To establish the biaxial strain in the (10-10) plane at which the volume per atom of AlIn2N3 (P3m1) equaled 13.70 Å³ to within 0.03 Å³, a series of SevenNet-0+D3(BJ) calculations was run in SevenNet. Only the settings -2, -1, 0, +1 and +2 % were available for the calculations.

The search began at +2 %, which gave 14.17 Å³. The result was too high, so the next setting was taken on the side indicated by the relation that stretching a crystal usually gives it more volume. 0 % was then calculated, giving 13.86 Å³. Drawing a straight line through the last two points gave an estimate of about -1.0 %. The nearest available setting was -1 %, which gave 13.71 Å³. The result was accordingly accepted as matching the target of 13.70 Å³, and the search was stopped.